### Target effective electron mass for Sn3SeO6 (P-1): a search over biaxial strain in the (001) plane

Using rev-vdW-DF2 in Quantum ESPRESSO 7.5, I look for the biaxial strain in the (001) plane at which Sn3SeO6 (P-1) reaches an effective electron mass of 0.694 mₑ, within 0.004 mₑ. I can run calculations only at the following settings: -1.6, -0.8, 0, +0.8 and +1.6 %.

At 0 %, the result is 0.674 mₑ. That is too low, and one run does not show which way to go, so I try -1.6 %. It gives 0.716 mₑ.

Drawing a straight line through the last two results puts the target near -0.76 %. At -0.8 %, the nearest setting, I obtain 0.694 mₑ. This result lies within the tolerance of the target, and I stop after three runs.